The search covers 12 crystals that contain zinc. Sought: an effective hole mass of 0.667 mₑ within 0.040 mₑ, calculated with PBE+D3 in SIESTA 5.4.2, one candidate per run.

Known band gap per candidate, taken from previous calculations:

| candidate | structure | band gap (eV) |
|---|---|---|
| ZnCd5Se4S2 | P3m1 | 0.8 |
| CsLiZnF4 | P4/mmm | 4.1 |
| ZnBeGe2As2P2 | C2 | 0.7 |
| MgZn2CdTe4 | P-4m2 | 1.4 |
| MgZnSiO4 | Imma | 3.1 |
| MgZnO2 | R-3m | 2.6 |
| Zn4TeSe3 | P-43m | 1.3 |
| Zn3Cd4Te6Se | Cm | 0.8 |
| Zn3CdP8 | C222 | 0.7 |
| ZnSiN2 | Pna2_1 | 3.6 |
| Mg3ZnSe4 | Cm | 2.2 |
| Zn3Cd5Te8 | Cm | 0.9 |

Earlier results for crystals that contain zinc show that a larger band gap mostly goes with a larger effective hole mass. This guides the choice of the next candidate. For Zn3Cd4Te6Se, calculated first, the result is 0.182 mₑ. Being below the target, this result points to a crystal with a larger band gap. Mg3ZnSe4, whose band gap is 2.2 eV, gives 0.459 mₑ. From a linear estimate the target lies at a band gap of about 3.3 eV. MgZnSiO4, with 3.1 eV, comes nearest of those left and gives 1.140 mₑ. Straight-line estimate: band gap 2.5 eV. Next: MgZnO2, at 2.6 eV. Result 1.101 mₑ. No crystal found. The results and the search rule place the band gap of the wanted crystal between 2.2 eV and 2.6 eV. None of the remaining untried candidates lies in that interval. Nearest value: 0.459 mₑ, for Mg3ZnSe4.